Using SIESTA with vdW-DF-C09, the minimum direct gap was computed candidate by candidate to find which of 8 crystals of space group Pm comes to 1.44 eV within 0.06 eV. Structural relaxation had been carried out separately with PBEsol, prior to the calculations reported here. The mean atomic mass is already known for every candidate and is listed below.

<table>
<tr><th>candidate</th><th>mean atomic mass (u)</th></tr>
<tr><td>TaNbSb2O10</td><td>48.38</td></tr>
<tr><td>TaNbV2O10</td><td>38.27</td></tr>
<tr><td>Al8SbAs7</td><td>53.88</td></tr>
<tr><td>ZrSi5N8</td><td>24.55</td></tr>
<tr><td>Ga3AlN4</td><td>36.52</td></tr>
<tr><td>Si5GeN8</td><td>23.22</td></tr>
<tr><td>Ga5In3N8</td><td>50.32</td></tr>
<tr><td>Ga5In3P8</td><td>58.80</td></tr>
</table>

For crystals of space group Pm, earlier results indicate that the minimum direct gap is mostly smaller where the mean atomic mass is higher. This relation was used to choose candidates.

First in line is Ga5In3P8, yielding 1.12 eV.

Since the value falls short, a candidate with a lower mean atomic mass comes next. That is Al8SbAs7 (53.88 u), which gives 1.35 eV.

Joining the last two results by a straight line gives an estimated mean atomic mass of about 51.95 u, and Ga5In3N8, with 50.32 u, is the closest candidate left. Its result is 0.81 eV.

Contrary to the rule of thumb, the value for Ga5In3N8 lies further from the target, which indicates that the mean atomic mass alone does not decide the outcome. Since the value falls short, a candidate with a lower mean atomic mass comes next. That is TaNbV2O10 (38.27 u), which gives 1.43 eV.

Because this result lies within the tolerance, this crystal is the one sought, identified after four runs.